Here we search for one setting. What pressure brings the mean nearest-neighbour distance of SiC (R3m) to 1.863 Å? We accept any result within 0.001 Å. The runs use VASP 6.6.1 with LDA. We can only run the calculation at a fixed set of settings. These are 0, 1.5, 3 and 6 GPa.

First try: 0 GPa. This gives 1.878 Å. So far the value is too high. Since pressure usually brings the atoms closer together, the search moves to 3 GPa. That run gives 1.870 Å. A linear estimate gives about 5.6 GPa. We pick 6 GPa, the closest available setting. The run gives 1.863 Å. That meets the tolerance. No further runs are needed.